We look for a crystal among 12 crystals of space group I4mm that contain oxygen whose transverse speed of sound is 2.0 km/s, to within 0.1 km/s. Each candidate is calculated in turn, using MACE-MPA-0+D3(BJ) in MACE 0.3.16.

Earlier calculations give the volume per atom for every candidate. The following table lists them.

| candidate | volume per atom (Å³) |
|---|---|
| Y4Cu4SeS3O4 | 15.12 |
| ScBiTeO2 | 17.92 |
| Ac4BrCl3O4 | 20.86 |
| Y2Bi3SbBr2O8 | 16.91 |
| Sr3HfSnO7 | 14.54 |
| Y4Cu4Se3SO4 | 15.77 |
| Na2InAgO2 | 16.74 |
| SrLi2TaNbO7 | 12.05 |
| Sr3HfGeO7 | 13.61 |
| Ti2SnPbO6 | 13.92 |
| BaLaGaO4 | 14.23 |
| Y2BiSb3Br2O8 | 16.22 |

Earlier results for crystals of space group I4mm that contain oxygen show that those with a larger volume per atom mostly have a lower transverse speed of sound. This trend guides the choice of candidates.

The first candidate is Y4Cu4SeS3O4. Its transverse speed of sound comes out as 2.5 km/s.

The target is lower than this result. A candidate with a larger volume per atom is therefore chosen. Y2Bi3SbBr2O8, at 16.91 Å³, gives 2.3 km/s.

The result exceeds the target. So we choose ScBiTeO2, whose volume per atom is larger at 17.92 Å³. Its result is 2.2 km/s.

From a linear estimate through the last two points, the target lies at a volume per atom of about 19.94 Å³. Ac4BrCl3O4, at 20.86 Å³, comes closest and returns 2.0 km/s.

This crystal fulfils the target of 2.0 km/s. The search is complete.